ScGaCu2O4 (P-3m1): volume per atom against strain along [0001] under uniaxial stress

This run series determines the strain along [0001] under uniaxial stress at which the volume per atom of ScGaCu2O4 (P-3m1) reaches 12.426 Å³, within 0.007 Å³. Each run is a PBE+U calculation in GPAW. Calculations are restricted to the settings -1.6, -0.8, 0, +0.8 and +1.6 %.

At -0.8 %, the first run gives 12.313 Å³. The value so far is too low. Since stretching a crystal usually gives it more volume, the next setting is taken from the side this points to. That setting is +0.8 %. It gives 12.384 Å³. The last two results define a straight line. This line meets the target at about +1.75 %. The next run uses the nearest setting, +1.6 %, and gives 12.424 Å³. The result is close enough to the target. The search finishes after three runs.